Finding the pressure that gives In2Ge2O7 (C2/m) a chosen lattice parameter c

Our goal: tune the pressure until the lattice parameter c of In2Ge2O7 (C2/m) comes to 4.950 Å, to within 0.005 Å. Each run is a PBE calculation done in VASP. The list of possible settings is short: 0, 2.5, 5, 7.5 and 10 GPa. Nothing outside that list can be run.

First we try 7.5 GPa. The result is 4.926 Å. Here the physics tells us where to go: pressure usually shortens the lattice parameters. Our value is too low, so we step to 2.5 GPa and get 4.979 Å. A straight line through the last two runs reaches the target at about 5.2 GPa. The nearest setting we can use is 5 GPa, and it gives 4.951 Å. This result is close enough to the target of 4.950 Å, which ends the search.

To keep track, this is the full list of runs, in the order they were done.

<table>
<tr><th>pressure (GPa)</th><th>c (Å)</th></tr>
<tr><td>7.5</td><td>4.926</td></tr>
<tr><td>2.5</td><td>4.979</td></tr>
<tr><td>5</td><td>4.951</td></tr>
</table>